Crystals that contain germanium selected by their effective electron mass

One by one, 15 crystals that contain germanium are calculated with LDA in CP2K, with the goal of finding an effective electron mass of 0.62 mₑ within 0.02 mₑ. The crystal structures entering these calculations had been relaxed with PBEsol in a prior step.

The minimum direct gap of every candidate is already known from earlier calculations and is collected below.

| candidate | structure | minimum direct gap (eV) |
|---|---|---|
| MgGe2SnN4 | Cm | 1.39 |
| Mg3In2GeO8 | Cm | 1.85 |
| MgGe2PbN4 | Cm | 1.16 |
| SiGe5N8 | Pm | 2.51 |
| Mg2GeS2O2 | Cm | 0.85 |
| Ge2SnTe2Se | P3m1 | 0.37 |
| GeSnO4 | Pmn2_1 | 0.78 |
| In2SiGeO7 | Cm | 2.34 |
| Sc2SiGeO7 | Cm | 4.50 |
| Ge2N2O | Cmc2_1 | 2.90 |
| Ge3TeSeS | Cm | 0.30 |
| TiGeO4 | Pmn2_1 | 1.49 |
| SiGe5N8 | I-4 | 2.20 |
| SiGeAs2O | Cc | 0.98 |
| Zn4SiGeO8 | P3m1 | 1.83 |

Earlier results for crystals that contain germanium show that those with a larger minimum direct gap mostly have a larger effective electron mass. This trend guides the choice among the candidates.

We begin with Mg2GeS2O2, for which the calculation gives 0.26 mₑ.

Being below the target, this result leads us to TiGeO4, which has a larger minimum direct gap of 1.49 eV. The calculation returns 0.63 mₑ.

The search thus ends with this crystal, which matches the target of 0.62 mₑ within the tolerance. In total it took two runs.